Searching crystals of space group Imm2 that contain phosphorus for a chosen minimum direct gap

Target: a minimum direct gap of 2.705 eV, within 0.060 eV. The candidates are 12 crystals of space group Imm2 that contain phosphorus. We run PBE0@PBE calculations in GPAW, one crystal after another. All calculations start from structures relaxed with r2SCAN. The table below gives the known mean atomic mass of each candidate.

\begin{tabular}{lr}
\hline
candidate & mean atomic mass (u) \\
\hline
P3N5 & 20.37 \\
GaIn2AsP2 & 72.71 \\
Al2BAsP2 & 33.61 \\
Al4GaP5 & 33.25 \\
Ga2BP3 & 40.53 \\
AlIn2SbP2 & 73.39 \\
AlIn2AsP2 & 65.58 \\
Al3As2P & 43.63 \\
B3As2P & 35.54 \\
B5As2P3 & 29.68 \\
In2BAsP2 & 62.89 \\
AlIn2P3 & 58.26 \\
\hline
\end{tabular}

Among crystals of space group Imm2 that contain phosphorus, a higher mean atomic mass mostly goes with a smaller minimum direct gap. This comes from earlier results. It helps us pick the next candidate.

First up is Al3As2P, with a minimum direct gap of 2.915 eV. Since the value is too high, we look for a higher mean atomic mass. AlIn2P3 has 58.26 u. It gives 2.702 eV. This is the crystal the search was after. It took two runs to find it.